Searching crystals that contain germanium for a target volume per atom

This section searches 15 crystals that contain germanium for one whose volume per atom is 13.792 Å³, within 0.600 Å³. Each candidate is calculated in turn with SevenNet-0 in SevenNet.

The following table lists the candidates and their mean atomic masses, which are already known.

| candidate | mean atomic mass (u) |
|---|---|
| ZrGeO3 (cubic perovskite) | 42 |
| Ge2SnS3 (P4/mmm) | 60 |
| SiGe2Sn (R3m) | 73 |
| NiPtIr2Ge4 (Pm) | 116 |
| MgGeN2 (I-42d) | 31 |
| MgZnSiGeO6 (R3) | 29 |
| CoNiSiGe (P4mm) | 55 |
| Si3Ge4Sn3 (R3m) | 73 |
| Zr2TiGeO8 (Cm) | 36 |
| Ag2HgGeSe2S2 (Fmm2) | 89 |
| ScFeGe (P-62m) | 58 |
| Co3NiSiGe (P3m1) | 56 |
| Si9Ge2C (P3m1) | 34 |
| CeNi2Ge2 (I4/mmm) | 81 |
| Si3GeO8 (Cm) | 24 |

Among crystals that contain germanium, a higher mean atomic mass has mostly gone with a larger volume per atom in earlier results, and the search uses this as a guide. The first result is that of Si3Ge4Sn3: 26.078 Å³. The result is too high. Turning to a lower mean atomic mass, the next candidate is Si3GeO8 (24 u), which gives 9.305 Å³. The last two results, joined by a straight line, point to a mean atomic mass of about 37 u. Running Zr2TiGeO8 (36 u), the nearest remaining, gives 13.720 Å³. This matches the target of 13.792 Å³, so the search stops with this crystal.